# Selecting from crystals of space group Cmmm by volume per atom

We search among 14 crystals of space group Cmmm for one with a volume per atom of 12.6 Å³ within 0.5 Å³, computing one candidate after the other with PBEsol in VASP. Each candidate comes with a known mean atomic mass, listed below.

| candidate | mean atomic mass (u) |
|---|---|
| Cd2PbS3 | 88.0 |
| ZrMnGa2 | 71.4 |
| Mg2TiB6 | 17.9 |
| Fe2Ni2Pt3Rh | 114.7 |
| Hf3VN4 | 80.3 |
| NiCuCl4 | 44.0 |
| ScAl2InN4 | 33.7 |
| NbGaO4 | 37.8 |
| GdCoNi4 | 75.2 |
| Y2MgNiAg | 73.7 |
| VPbO4 | 53.7 |
| CoNi3Si8 | 38.3 |
| HfTa3O8 | 70.8 |
| Mn3Zn4Pt | 77.7 |

Earlier results for crystals of space group Cmmm show that those with a higher mean atomic mass mostly have a larger volume per atom. We use this to guide the choice.

We start with Mg2TiB6, which gives 9.0 Å³. Too low, so we turn to a higher mean atomic mass and pick CoNi3Si8 (38.3 u). The result is 12.8 Å³. That matches the target 12.6 Å³ within the tolerance, and the search stops at this crystal after two runs.